For SiGe (wurtzite), the strain along [1-100] under uniaxial stress that gives a maximum zone-centre phonon frequency without LO shift of 451.6 cm⁻¹, within 0.7 cm⁻¹, is sought here with Tersoff in LAMMPS 22 Jul 2025. Calculations can be carried out only at the following settings: -2.25, -1.5, -0.75 and 0 %.

A first run at 0 % yields 446.5 cm⁻¹. With the first run at the end of the available range and its result too low, all remaining candidates lie on one side. -1.5 % is tried next and gives 456.9 cm⁻¹. A straight line through the last two runs reaches the target at about -0.74 %. The nearest available setting is -0.75 %, which gives 451.9 cm⁻¹. This is within the tolerance of the target, and the search ends.